Which of 11 crystals of three elements has a maximum zone-centre phonon frequency without LO shift of 298 cm⁻¹, within 20 cm⁻¹? The maximum zone-centre phonon frequency without LO shift is calculated with PET-OMAD-S in UPET for one candidate at a time. Previous calculations provide the mean nearest-neighbour distance for all candidates.

| candidate | structure | mean nearest-neighbour distance (Å) |
|---|---|---|
| Cu3PS4 | I-42m | 2.1593 |
| In4SbP3 | I-42m | 2.5799 |
| Ga4SbAs3 | I-42m | 2.4778 |
| InBiS2 | P3m1 | 2.6613 |
| Si2Ge3Sn | Pmn2_1 | 2.4200 |
| In6BiSb5 | P-4m2 | 2.8293 |
| W3Mo2Si10 | C2/m | 2.5918 |
| RbW2O6 | Fm-3m | 2.0317 |
| AlTlSb2 | P-4m2 | 2.7282 |
| LuNi2Sn | Heusler | 2.7351 |
| ZnGeN2 | R-3m | 2.0770 |

Previous results for crystals of three elements show mean nearest-neighbour distance and maximum zone-centre phonon frequency without LO shift mostly moving in opposite directions, those with a larger mean nearest-neighbour distance having a lower maximum zone-centre phonon frequency without LO shift. This guides the selection. For LuNi2Sn, the first candidate, the calculated maximum zone-centre phonon frequency without LO shift is 163 cm⁻¹. The result is too low. The next candidate therefore has a smaller mean nearest-neighbour distance: In4SbP3, at 2.5799 Å, which gives 319 cm⁻¹. By a linear estimate, a mean nearest-neighbour distance of about 2.6008 Å should meet the target. Among the remaining crystals, W3Mo2Si10 lies nearest with 2.5918 Å. Its result is 427 cm⁻¹. The result for W3Mo2Si10 moved away from the target, against the rule of thumb, so the mean nearest-neighbour distance is not all that counts. The search goes on. Since the value is too high, AlTlSb2 is chosen next for its larger mean nearest-neighbour distance of 2.7282 Å. It yields 292 cm⁻¹. The result agrees with 298 cm⁻¹ within the tolerance, which identifies this crystal as the one sought.